# Setting the band gap of ScGaN2 (Fd-3m) by thickness of a film with (001) faces

At which thickness of a film with (001) faces does the band gap of ScGaN2 (Fd-3m) come to 1.33 eV, within 0.01 eV? Calculations with PBEsol in Quantum ESPRESSO answer this. The accessible settings are limited to 4.4, 6.5, 8.7 and 10.9 Å.

A first calculation at 6.5 Å returns 1.42 eV.

The value is too high, and the direction of change is not yet known. A second run at 4.4 Å gives 1.56 eV.

Reversing direction, the run at 10.9 Å gives 1.28 eV.

Since the target falls between the values at 6.5 Å and 10.9 Å, 8.7 Å is chosen next. Result: 1.34 eV.

This is within tolerance of the target, and the search ends.